To find a crystal among 8 crystals of space group P-43m that contain arsenic whose minimum optical phonon frequency equals 85 cm⁻¹ within 1 cm⁻¹, we calculated the minimum optical phonon frequency candidate by candidate using r2SCAN in the unnamed plane-wave code. The table below lists the mean nearest-neighbour distance of each candidate, as known from earlier calculations.

| candidate | mean nearest-neighbour distance (Å) |
|---|---|
| Ga3AlAs4 | 2.4542 |
| Al4SbAs3 | 2.4993 |
| AlB3As4 | 2.1620 |
| Al4Sb3As | 2.5701 |
| Ga3InAs4 | 2.4880 |
| AlIn3As4 | 2.5401 |
| InB3As4 | 2.2060 |
| Al3InAs4 | 2.4871 |

Earlier results for crystals of space group P-43m that contain arsenic show that those with a larger mean nearest-neighbour distance mostly have a lower minimum optical phonon frequency, and this trend guided the choice among the candidates. The search started with Al4Sb3As, whose minimum optical phonon frequency comes out as 76 cm⁻¹. The value falls short of the target, and we therefore selected AlIn3As4, whose mean nearest-neighbour distance of 2.5401 Å is smaller. Its calculation gives 54 cm⁻¹. Against the rule of thumb, AlIn3As4 yields a value further from the target, so the mean nearest-neighbour distance alone cannot account for the trend. We continued with the candidates still left. As the value lies below the target, the search continued with Ga3AlAs4, which has a smaller mean nearest-neighbour distance of 2.4542 Å and gives 81 cm⁻¹. This is below the target, so we turned to a crystal with a smaller mean nearest-neighbour distance, namely InB3As4 (2.2060 Å), which gives 85 cm⁻¹. This crystal is therefore the one sought, and the search ended after four runs.